Screening films that contain aluminium by surface energy

This entry follows a search among 11 films that contain aluminium for a surface energy of 2.2 J/m², to within 0.1 J/m². Each candidate was calculated in turn with MACE-MPA-0+D3(BJ) in MACE 0.3.16.

Earlier calculations give the following values of mean nearest-neighbour distance for the candidates.

| candidate | crystal structure | film | mean nearest-neighbour distance (Å) |
|---|---|---|---|
| Al2GaN3(010) | Imm2 | 4.7 Å | 1.839 |
| AlP(110) | zinc blende | 17.4 Å | 2.337 |
| AlN(110) | zinc blende | 4.6 Å | 1.822 |
| AlGa4P5(100) | I-4m2 | 5.8 Å | 2.323 |
| Sc3Al2N5(001) | Immm | 22.8 Å | 2.086 |
| Al2CS(11-20) | P3m1 | 3.5 Å | 1.987 |
| Al4GaP5(100) | I-4m2 | 7.8 Å | 2.325 |
| Al4GaSb4P(11-20) | R3m | 8.5 Å | 2.548 |
| Al3Sb2As(11-20) | P3m1 | 6.4 Å | 2.533 |
| Al4CO4(110) | Cmc2_1 | 9.6 Å | 1.783 |
| Al2Ga3As5(11-20) | R3m | 4.1 Å | 2.427 |

For films that contain aluminium, previous calculations suggest a simple rule: where the mean nearest-neighbour distance is larger, the surface energy is mostly lower. The next candidate is picked accordingly.

1. The search begins with Al2CS(11-20), which gives 1.2 J/m².
2. The value falls short, which points to a crystal with a smaller mean nearest-neighbour distance. Next is Al4CO4(110) (1.783 Å), giving 2.2 J/m².

That matches the target of 2.2 J/m², and the search ends with this crystal.